Finding the thickness of a film with (100) faces that gives Sc4InN5 (C2/m) a chosen work function

At what thickness of a film with (100) faces does the work function of Sc4InN5 (C2/m) come to 3.67 eV, give or take 0.01 eV? This search answers the question with PBEsol calculations run in Quantum ESPRESSO. Runs are available at 4.6, 9.2, 13.8 and 18.4 Å and at no other settings.

Starting at 18.4 Å, we get a result of 3.42 eV. With the starting setting at the edge of what is available and its result below the target, the search can only proceed in one direction. It moves to 9.2 Å, where the calculation returns 3.52 eV. The result moved the right way but is still short of the target, so we go on to 4.6 Å, which gives 3.67 eV. The run at 4.6 Å gives 3.67 eV, which meets the target of 3.67 eV. The search took three runs.

Below is a summary of all runs described in this section, in the order in which they were carried out.

| thickness (Å) | work function (eV) |
|---|---|
| 18.4 | 3.42 |
| 9.2 | 3.52 |
| 4.6 | 3.67 |